### Screening of crystals that contain tungsten by density

We search 12 crystals that contain tungsten for a density of 6.35 g/cm³, within 0.40 g/cm³, calculating one candidate at a time with PET-MAD-S 1.6 in UPET 0.3.1. The table below gives the known mean atomic mass of every candidate.

```
candidate   structure  mean atomic mass (u)
CrW3O12          Pmm2                 49.72
NbW3Mo2          Amm2                139.39
WAs          wurtzite                129.38
TiTaW6           Pmmm                166.48
TaWN2            Pmm2                 98.20
TaNbW2S2O6         Cm                 66.80
NbWC           P4/nmm                 96.25
VWCN              R3m                 65.20
CuW            P4/mmm                123.69
Ti2WMoC4         C2/m                 52.95
Ta2W3            Fmmm                182.68
Ba2ZnWS6        Fm-3m                 71.62
```

Since earlier results for crystals that contain tungsten mostly pair a higher mean atomic mass with a higher density, the candidates are chosen accordingly.

Starting with Ta2W3, the result is 18.20 g/cm³.

Being above the target, this calls for a lower mean atomic mass. Ti2WMoC4, at 52.95 u, gives 8.61 g/cm³.

This lies above the target. With its lower mean atomic mass of 49.72 u, CrW3O12 is calculated next and gives 6.09 g/cm³.

This crystal satisfies the tolerance and is the one looked for, and the search concludes after three runs.